The question is at which strain along [110] under uniaxial stress the density of ThRu2Ge2 (I4/mmm) reaches 10.36 g/cm³, within 0.01 g/cm³. Calculations with PET-OMat-S in UPET 0.3.1 answer it. Runs are available only at -0.8, 0, +0.8 and +1.6 %.

The search starts at +1.6 %. The result is 10.33 g/cm³. So far the result is too low. Because stretching a crystal usually lowers its density, the search moved to 0 %. That run gave 10.40 g/cm³. From a straight line through the last two runs, the target lies at about +0.91 %. At +0.8 %, the nearest setting, the result is 10.37 g/cm³. This value lies close enough to the target of 10.36 g/cm³. The search is complete.